At which biaxial strain in the (110) plane does the band gap of Li6MgF8 (Fm-3m) reach 10.45 eV, within 0.02 eV? Calculations with HSE06@PBE in GPAW 26.7.0 answer this. A word on the structures: they were relaxed with PBEsol before the calculations reported here. We are restricted to the settings -2, -1, 0, +1 and +2 %, since these are the only ones for which calculations can be run.

At 0 %, the starting point, the result is 10.73 eV. Too high, then. To learn which way the value moves, a second run is made at −2 %, yielding 10.87 eV.

The result moved away from the target, so the next run lies on the opposite side, at +1 %. It gives 10.59 eV. The last two runs, joined by a straight line, point to roughly +2.5 %. At +2 %, the nearest available setting, the result is 10.46 eV. With this result inside the tolerance, the search is complete. It took four runs.